**Finding the biaxial strain in the (001) plane that gives BaCaGa4O8 (Imm2) a chosen density**

In this part I wanted to find out at which biaxial strain in the (001) plane the density of BaCaGa4O8 (Imm2) reaches 5.07 g/cm³, within 0.01 g/cm³. To answer this I ran calculations with PBEsol in VASP. My calculations are limited to the settings -1, 0, +1 and +2 %.

At 0 %, where I began, the value came out as 5.01 g/cm³. The value so far was too low. Since stretching a crystal usually lowers its density, I moved to -1 %, which gave 5.07 g/cm³. The result is within the tolerance, which ended the search after two runs.